The aim is to find the biaxial strain in the (001) plane at which Si (diamond) has a density of 2.28 g/cm³, within 0.01 g/cm³. Each run is a PET-OMat-S calculation in UPET. The available settings are -3.6, -2.4, -1.2 and 0 %, and runs at any other setting are not possible.

The search begins at -2.4 %, which gives 2.36 g/cm³.

The current value is too high. Since stretching a crystal usually lowers its density, the next run uses 0 %, which gives 2.28 g/cm³.

This meets the target: 0 % gives 2.28 g/cm³.